The exercise asked which of 9 crystals of space group I-4m2 had a maximum zone-centre phonon frequency without LO shift of 643.88 cm⁻¹, within 20.00 cm⁻¹. The maximum zone-centre phonon frequency without LO shift was calculated with GFN1-xTB in tblite, one candidate at a time.

Each candidate's bulk modulus had been calculated earlier. The values were as follows.

| candidate | bulk modulus (GPa) |
|---|---|
| AlGa2P3 | 69.3 |
| Al3AsP2 | 69.2 |
| AlGa2AsP2 | 65.3 |
| AlGa2As2P | 62.4 |
| Si2Sn | 74.5 |
| B3PN2 | 277.0 |
| Si4GeC5 | 196.8 |
| Ga7SbAs6 | 56.0 |
| Si4Ge5Pb | 69.0 |

Among crystals of space group I-4m2, earlier results showed that the maximum zone-centre phonon frequency without LO shift was mostly higher where the bulk modulus was higher. The search followed this trend. Starting with AlGa2P3, we found a maximum zone-centre phonon frequency without LO shift of 385.09 cm⁻¹. The value lay below the target, so the search moved to a higher bulk modulus. For Si4GeC5, with 196.8 GPa, the calculation gave 753.55 cm⁻¹. Being too high, the result led to the choice of Si2Sn, a crystal with a lower bulk modulus of 74.5 GPa, which yielded 441.56 cm⁻¹. After three runs, the search was stopped. The results gathered and the guiding rule placed the bulk modulus of the wanted crystal between 74.5 GPa and 196.8 GPa, but no remaining candidate had a value there. Of the crystals computed, Si4GeC5 came closest, with 753.55 cm⁻¹.